Goal: a basal-plane product of resistivity and mean free path of 47.53 ×10⁻¹⁶ Ω m² for WSi2 (I4/mmm), within 0.40 ×10⁻¹⁶ Ω m², by adjusting the biaxial strain in the (001) plane. All runs use PBEsol in the unnamed plane-wave code. Runs are possible at -2.25, -1.5, -0.75 and 0 %, and at no settings outside this list.

At -0.75 %, the first calculation yields 50.59 ×10⁻¹⁶ Ω m².

That is too high, and one run does not tell me which way to go, so I make a second run at -1.5 %. It gives 47.58 ×10⁻¹⁶ Ω m². The value is within the tolerance, which completes the search in two runs.